At which pressure does the volume per atom of W3Mo5N8 (P-6m2) reach 9.883 Å³, within 0.010 Å³? This is answered with r2SCAN calculations in VASP. Runs are available only at 0, 2, 4 and 8 GPa.

Starting at 4 GPa, the calculation gives 9.981 Å³. Current result: too high. Because pressure lowers the volume per atom, the search moves to 8 GPa. Result: 9.883 Å³. The result lies within tolerance. Total: two runs.